Task: determine the strain along [111] under uniaxial stress for which the transverse strain of SnSb (rock salt) equals 0.9 % to within 0.1 %, using PBE calculations in VASP. The available settings are -2, -1, +1 and +2 %. Runs cannot be performed anywhere else.

Run 1 at +1 %: -0.4 %. At present the value is too low. It is known that a crystal that is stretched in one direction usually shrinks across it, so the search moves to -2 %. This gives 0.8 %. That is close enough to the target, so we stop here.